# Selecting from crystals of space group R-3m by bulk modulus

The candidates are 11 crystals of space group R-3m. The goal is a bulk modulus of 45.42 GPa, within 7.00 GPa. Each candidate is calculated separately with PET-OMAD-S+D3(BJ) in UPET. Each candidate has a mean nearest-neighbour distance from earlier calculations. These values are collected in the following table.

| candidate | mean nearest-neighbour distance (Å) |
|---|---|
| Sb2Se3 | 2.807 |
| ZnGeN2 | 2.063 |
| Sb2S3 | 2.679 |
| Hf3Ge3N8 | 1.957 |
| GaInN2 | 2.173 |
| Sc3In2N5 | 2.243 |
| ZnSiN2 | 1.971 |
| MgCl2 | 2.479 |
| ScInN2 | 2.242 |
| ScGaN2 | 2.146 |
| As2Te2Se | 2.776 |

Earlier results cover crystals of space group R-3m. They show that a larger mean nearest-neighbour distance mostly comes with a lower bulk modulus. The workflow uses this to pick candidates.

ScGaN2 is calculated first. It gives 223.99 GPa.

This result is too high. The next candidate therefore has a larger mean nearest-neighbour distance. It is As2Te2Se, with a mean nearest-neighbour distance of 2.776 Å. Its result is 54.37 GPa.

The result lies above the target. The search moves to a larger mean nearest-neighbour distance. The next candidate is Sb2Se3, with 2.807 Å. It yields 49.49 GPa.

This crystal meets the tolerance. The search among candidates is complete.